# Finding the biaxial strain in the (001) plane at which Ge3PbSe4 (Pm) reaches a target effective hole mass

The question addressed here is which biaxial strain in the (001) plane brings the effective hole mass of Ge3PbSe4 (Pm) to 0.74 mₑ, to within 0.02 mₑ, and it is answered by a series of r2SCAN+rVV10 calculations with VASP 6.6.1. Within the present set of calculations, the setting can take only the values -1.5, 0, +1.5 and +3 %, and values in between are not accessible.

The search opens with a run at 0 %, which gives 0.46 mₑ.

The first value is below the target, and to learn which direction to take, we perform a second run at +1.5 %, where the result is 0.56 mₑ.

A straight line through the last two runs reaches the target at about +4.2 %. The nearest available setting is +3 %, and there the calculation gives 0.74 mₑ.

The run at +3 % gives 0.74 mₑ, which is within the tolerance, so the search is complete after three runs.